Which of 14 crystals that contain zinc has an effective electron mass of 0.194 mₑ, within 0.010 mₑ? To answer this, PBE calculations are run in GPAW on one candidate after another. Before these calculations, the structures were relaxed with a different method, r2SCAN.

Earlier calculations give the minimum direct gap for each candidate, as shown in the following table.

```
candidate       structure  minimum direct gap (eV)
ZnPb2Te2Se           P3m1                      0.9
ZnGeO3                R3c                      1.8
Zn3TeSe2           P6_3mc                      0.6
Zn3Al2S6               R3                      2.6
Zn2Cd3HgS6             Cm                      0.9
Zn2Cd3HgSe6            Cm                      0.4
Na3LiZn2S4           Imm2                      1.6
Zn2CdHgS4              Cm                      0.9
MgTi2ZnO6            C2/c                      3.6
ZnBe5Cd3Hg3S12       P31m                      0.8
Zn2Ga3InO8           R-3m                      2.1
Sc3Zn2InO8           R-3m                      3.0
MgZn4CdO6            P2/m                      1.1
Mg2ZnCd3Te6          C222                      1.3
```

For crystals that contain zinc, it is known from earlier results that the minimum direct gap and the effective electron mass mostly rise together: those with a larger minimum direct gap tend to have a larger effective electron mass. This served as a guide in choosing.

As a starting point, Zn2CdHgS4 is calculated, giving an effective electron mass of 0.115 mₑ. As this is below the target, the next candidate is MgZn4CdO6, whose minimum direct gap of 1.1 eV is larger. Its calculation yields 0.192 mₑ. With 0.192 mₑ, MgZn4CdO6 meets the target of 0.194 mₑ, and the search ends after two runs.